Task: among 14 crystals with the fcc structure, find one with a longitudinal speed of sound of 4.95 km/s, within 0.20 km/s. Each candidate is calculated in turn with PET-OMat-S in UPET.

The table below gives the mean nearest-neighbour distance for each candidate. The values come from earlier calculations.

```
candidate  mean nearest-neighbour distance (Å)
Ir                                       2.738
Ti                                       2.899
Y                                        3.576
Ni                                       2.478
Au                                       2.938
Ru                                       2.694
Hf                                       3.164
Cu                                       2.554
Mn                                       2.510
Ca                                       3.903
La                                       3.728
Ac                                       4.006
Pt                                       2.806
Al                                       2.853
```

Among crystals with the fcc structure, earlier results link mean nearest-neighbour distance and longitudinal speed of sound. A larger mean nearest-neighbour distance mostly means a lower longitudinal speed of sound. We pick candidates on that basis.

The first candidate is Y. Its longitudinal speed of sound comes out as 3.54 km/s. The result is below the target. We pick a crystal with a smaller mean nearest-neighbour distance. This is Hf, at 3.164 Å. It gives 3.26 km/s. The result for Hf moved away from the target. This goes against the rule of thumb. So the mean nearest-neighbour distance is not all that counts. The search goes on. Since the value fell short of the target, the next candidate had a smaller mean nearest-neighbour distance. This was Cu (2.554 Å), which gave 4.85 km/s. This crystal fits. The search stops here.